At which biaxial strain in its plane does the mean nearest-neighbour distance of ZrSn3S8 (single layer) come to 2.551 Å, within 0.002 Å? Calculations with PET-MAD-S 1.6 in UPET are used to answer this. Calculations are available only at the following settings: -2.4, -1.2, 0, +1.2 and +2.4 %.

The first run, at -1.2 %, gives 2.562 Å. Because stretching a crystal usually moves its atoms apart, a value that is too high points the search towards -2.4 %, where the result is 2.552 Å. That is close enough to 2.551 Å, and no further runs are made. In total two runs were needed.